### Dependence of the volume per atom of Mo2Te3S (Imm2) on the biaxial strain in the (010) plane

The question here is which biaxial strain in the (010) plane gives Mo2Te3S (Imm2) a volume per atom of 25.54 Å³, within 0.04 Å³. It is answered by a series of optB88-vdW calculations in CP2K. Calculations are available only at the settings -1, -0.5, 0, +0.5 and +1 %.

The first run, at 0 %, gives 25.47 Å³. At this stage the value was too low. It is known that stretching a crystal usually gives it more volume. The search therefore turned to +0.5 %, and the result was 25.65 Å³. No available setting meets the tolerance. The settings 0 % and +0.5 % are neighbours, and the target of 25.54 Å³ lies between their results, but neither result is close enough. The closer of the two is 0 %, with 25.47 Å³. A straight line between the two results reaches the target at about +0.19 %.